Which biaxial strain in the (010) plane gives TiTa2VC4 (Pmmm) a volume per atom of 10.656 Å³? A deviation of up to 0.030 Å³ is accepted. The volume per atom is calculated with PET-OMat-S in UPET. Runs are possible only at -1.6, -0.8, 0, +0.8 and +1.6 %.

The first setting tried is −0.8 %. It yields 10.385 Å³. So far the result is too low. We know that stretching a crystal usually gives it more volume. That points to 0 %, which gives 10.517 Å³. Assuming a straight line through the last two runs, the target falls at about +0.84 %. The nearest setting, +0.8 %, gives 10.651 Å³. That is within the tolerance, so no further run is needed. Total: three runs.

Here are all the runs, in the order they were done.

| strain (%) | volume per atom (Å³) |
|---|---|
| −0.8 | 10.385 |
| 0 | 10.517 |
| 0.8 | 10.651 |